At which pressure does the volume per atom of Al7GaP4N4 (Pm) reach 14.722 Å³, within 0.040 Å³? This is determined by calculations with PET-OMat-S in UPET. Runs are possible only at the following settings: 0, 2, 4 and 6 GPa.

At 0 GPa, 15.243 Å³ is obtained. Because pressure lowers the volume per atom, and the value obtained so far is too high, the search was moved to 2 GPa. This run gave 14.977 Å³.

The linear estimate is about 3.9 GPa. Nearest setting: 4 GPa. Result: 14.733 Å³. This meets the target of 14.722 Å³ within the tolerance. No further runs were made.